Which strain along [001] under uniaxial stress gives SrTi2PbO6 (Fm-3m) the wanted transverse strain

I want to know at which strain along [001] under uniaxial stress the transverse strain of SrTi2PbO6 (Fm-3m) reaches -0.46 %, within 0.05 %. I answer this with PET-MAD-S 1.6+D3(BJ) calculations in UPET. The available runs cover -2, -1, +1 and +2 % and nothing in between.

My first calculation is at +1 %. It gives -0.25 %. With the value too high, I used what is known from physics: a crystal that is stretched in one direction usually shrinks across it. That pointed me to +2 %, and the run gave -0.49 %. This lies close enough to the target of -0.46 %, and I stopped after two runs.